Target: volume per atom of ZrS3 (P2_1/m) equal to 21.312 Å³ within 0.030 Å³, varying strain along [100] under uniaxial stress. Method rVV10, code Quantum ESPRESSO. The setting can only take the values -2, -1, 0, +1 and +2 %.

I began at 0 % and got 21.389 Å³.

Current result: too high. Stretching a crystal usually gives it more volume, so the correction points one way, and −2 % is the next run. It gives 21.113 Å³.

Fitting a line through the last two results puts the target near −0.6 %. I ran the nearest setting, −1 %: 21.251 Å³.

Neither −1 % nor 0 % gets within the tolerance, although the two are neighbours and their results enclose 21.312 Å³. Closest: −1 % (21.251 Å³). If the value varied linearly between them, the target would be reached at about −0.6 %.

The table below lists every run from this procedure in the order it was carried out.

```
strain (%)  volume per atom (Å³)
0                         21.389
−2                        21.113
−1                        21.251
```